The target for Sr2SnPbO6 (C2/m) is a minimum direct gap of 0.650 eV, within 0.007 eV. The setting to find is the biaxial strain in the (001) plane, and optB88-vdW calculations in SIESTA are used for it. The choice is limited to 0, +1.5, +3 and +4.5 %. Settings in between can't be run.

At 0 %, the result is 0.796 eV.

We started at the end of the range, and the result came out too high. That leaves settings on one side only. Next is +1.5 %, which gives 0.782 eV.

That step went the right way but not far enough, so the next run is further on, at +3 %. It gives 0.766 eV.

That was the right way, though not far enough. A run further on, at +4.5 %, gives 0.652 eV.

The search ends at +4.5 %, where 0.652 eV is close enough to 0.650 eV.

Below is a summary of the runs, in the sequence they were carried out.

```
strain (%)  minimum direct gap (eV)
0                             0.796
1.5                           0.782
3                             0.766
4.5                           0.652
```